You vary the biaxial strain in the (0001) plane for Al2AsP (R3m) until its density comes to 3.09 g/cm³ within 0.01 g/cm³. The calculations run in GPAW with r2SCAN. You can run the calculation only at -2.4, -1.2, 0, +1.2 and +2.4 %.

You start at 0 % and obtain 3.05 g/cm³. So far the result is too low. We know that stretching a crystal usually lowers its density. This tells us which side to search, and the next run uses -2.4 %, which gives 3.17 g/cm³.

The last two runs, joined by a straight line, suggest about -0.8 %. The closest available choice is -1.2 %, and it yields 3.11 g/cm³. No setting reaches the target of 3.09 g/cm³. The neighbouring settings -1.2 % and 0 % give results on either side of it, but neither lies within the tolerance. The closer one is -1.2 %, with 3.11 g/cm³. A straight line between the two results crosses the target at about -0.8 %.

Here are all the runs so far, listed in the order in which they were done.

| strain (%) | density (g/cm³) |
|---|---|
| 0 | 3.05 |
| -2.4 | 3.17 |
| -1.2 | 3.11 |